I looked for the share of P replaced by As at which the lattice parameter a of GaPO4 (P3_121) hits 4.924 Å (tolerance 0.004 Å), using PBEsol in VASP 6.6.1. Runs are only available at 0, 33.3, 66.7 and 100 %.

I started at 100 % and got 5.005 Å.

The value from the first run, at the edge of the available settings, is too high. That leaves one direction only, and 33.3 % gives 4.974 Å.

Correct direction, too small a step. Next run at 0 %: 4.924 Å.

That meets the target of 4.924 Å within the tolerance, so no further runs are needed.